Calculations with PBEsol, performed in GPAW with local orbitals, are used to determine the thickness of a film with (11-20) faces at which the surface energy of Si3GeC2 (P3m1) equals 0.944 J/m² to within 0.020 J/m². Within this study, a crystal can be evaluated at 4.9, 6.5, 8.1 and 9.8 Å only.

At 9.8 Å, the initial calculation yields 0.853 J/m².

The initial calculation was made at an extreme setting and produced a value below the target. This leaves only settings on one side, and the search proceeds to 6.5 Å, for which the result is 1.027 J/m².

The target lies between the results at 6.5 Å and 9.8 Å, so the next run is made at 8.1 Å, between the two. It gives 0.954 J/m².

With this result inside the tolerance, the search is complete after three runs.